# Maximum zone-centre phonon frequency without LO shift across crystals of space group I-4: finding a suitable candidate

Among 11 crystals of space group I-4, we want the one whose maximum zone-centre phonon frequency without LO shift lies within 20.0 cm⁻¹ of 340.3 cm⁻¹. We calculate the maximum zone-centre phonon frequency without LO shift for one candidate at a time with GFN1-xTB, using tblite. The bulk moduli of the candidates, known from earlier calculations, are as follows:

```
candidate  bulk modulus (GPa)
Si5SnN8                 181.9
In5AsP4                  64.5
Al5AsP4                  69.6
Si9Sn                    85.9
Al4GaP5                  64.0
TiSi5N8                 200.0
Si4GePbN8               160.7
Ga5As4P                  58.7
Al5SbP4                  68.4
TiSi4GeN8               182.2
In5SbP4                  63.2
```

In earlier results for crystals of space group I-4, candidates with a higher bulk modulus mostly showed a higher maximum zone-centre phonon frequency without LO shift. That trend guides the selection here.

1. We start with TiSi5N8. It gives 795.6 cm⁻¹.
2. Since the value is too high, the next choice is Si9Sn, whose bulk modulus of 85.9 GPa is lower. It yields 459.4 cm⁻¹.
3. Too high. We move to a crystal with a lower bulk modulus, namely Ga5As4P (58.7 GPa), which gives 302.3 cm⁻¹.
4. According to a straight line through the two most recent results, the target corresponds to a bulk modulus of about 65.3 GPa. The candidate closest to this value is In5AsP4, with 64.5 GPa, and it produces 347.7 cm⁻¹.

That result is within the tolerance, so this crystal is the one sought.